The task is to find, among 12 crystals of space group Fm-3m, a crystal with an elastic constant C12 of 110 GPa within 4 GPa. We calculate one candidate after another with r2SCAN, using GPAW 26.7.0. The following table shows the volume per atom of the candidates, which earlier calculations provide.

| candidate | volume per atom (Å³) |
|---|---|
| K2PtCl6 | 25.68 |
| Cs2SnI6 | 46.16 |
| K3Bi | 39.27 |
| Rb2PtI6 | 41.02 |
| Rb2PbCl6 | 29.98 |
| Li6CdCl8 | 18.64 |
| Rb2PtCl6 | 27.29 |
| AlCu3 | 12.14 |
| Cs2PtCl6 | 30.29 |
| Cs3Bi | 51.52 |
| Li3In | 18.46 |
| Cs2NaYCl6 | 30.92 |

Earlier results for crystals of space group Fm-3m show that those with a larger volume per atom mostly have a lower elastic constant C12. I use this to guide the choice.

We begin the search with AlCu3. Its elastic constant C12 comes out as 148 GPa. Since the last value is too high, the next candidate is K2PtCl6, with a larger volume per atom of 25.68 Å³. We obtain 14 GPa. A straight line through the last two results places the target at a volume per atom of about 15.98 Å³. Of the remaining candidates, Li3In comes closest (18.46 Å³), and it gives 21 GPa. The search toward the target of 110 GPa ends without a match. Based on the results and the rule I follow, the volume per atom should lie between 12.14 Å³ and 18.46 Å³, but none of the candidates I have not yet tried falls there. The closest value belongs to AlCu3: 148 GPa.